# Matching a target ionisation energy within a set of films that contain zinc

Among 9 films that contain zinc, we look for one whose ionisation energy comes to 6.122 eV, with a tolerance of 0.040 eV. We compute the ionisation energy candidate by candidate, using r2SCAN in VASP 6.6.1. The table below lists the band gap for each candidate, taken from earlier calculations.

| candidate | crystal structure | film | band gap (eV) |
|---|---|---|---|
| ZnPbS2(11-20) | R3m | 3.9 Å | 2.269 |
| ZnO(110) | rock salt | 6.0 Å | 0.462 |
| MgZn2O3(010) | Imm2 | 14.5 Å | 2.100 |
| ZnSe(110) | zinc blende | 6.0 Å | 2.453 |
| Zn3TeSeS(100) | Imm2 | 4.0 Å | 2.365 |
| Zn2SeS(11-20) | P3m1 | 5.8 Å | 3.018 |
| Zn3Hg2SeS4(11-20) | R3m | 5.9 Å | 2.071 |
| Mg3Zn2CdO6(10-10) | P31m | 5.0 Å | 2.529 |
| Zn2HgTe3(11-20) | P3m1 | 8.8 Å | 1.604 |

The choice follows a trend from earlier results. In films that contain zinc, the ionisation energy is mostly higher when the band gap is larger. The search opens with ZnO(110), which gives 5.332 eV. Because the result is too low, we move to a larger band gap and choose Zn2HgTe3(11-20) (1.604 eV). Its result is 5.359 eV. The value falls short of the target. We therefore try Zn2SeS(11-20), which has a larger band gap of 3.018 eV, and obtain 6.294 eV. A straight line through the last two results places the target at a band gap of about 2.758 eV. Of the remaining candidates, Mg3Zn2CdO6(10-10) comes closest (2.529 eV), and it gives 6.096 eV. We reach the target with Mg3Zn2CdO6(10-10), which gives 6.096 eV, after four runs in total.